Finding a target volume per atom among crystals of two elements

Which of 12 crystals of two elements has a volume per atom of 25.56 Å³, within 0.70 Å³? The volume per atom is calculated with SevenNet-l3i5 in SevenNet, one candidate at a time.

For every candidate the mean atomic mass is known in advance. It is given in the table below.

\begin{tabular}{lr}
\hline
candidate & mean atomic mass (u) \\
\hline
IrSi (CsCl type) & 110.15 \\
NbRh (Pmma) & 97.91 \\
TiRh (P4/nmm) & 75.39 \\
AlN (rock salt) & 20.49 \\
WB2 (R-3m) & 68.49 \\
ErH2 (fluorite) & 56.43 \\
SiC3 (P3m1) & 16.03 \\
NbMo (Cmmm) & 94.43 \\
GaNi3 (Cu3Au type) & 61.45 \\
ZnSe (P4\_2/mnm) & 72.18 \\
GeO2 (C2/m) & 34.88 \\
CrPb2 (P6\_222) & 155.47 \\
\hline
\end{tabular}

Among crystals of two elements, a higher mean atomic mass has mostly gone with a larger volume per atom in earlier results. The search uses this to pick candidates.

For IrSi, the first candidate, the result is 13.58 Å³. The result is too low. We move to a crystal with a higher mean atomic mass, CrPb2 (155.47 u), which gives 25.96 Å³. The result is within the tolerance. This is the crystal we were searching for.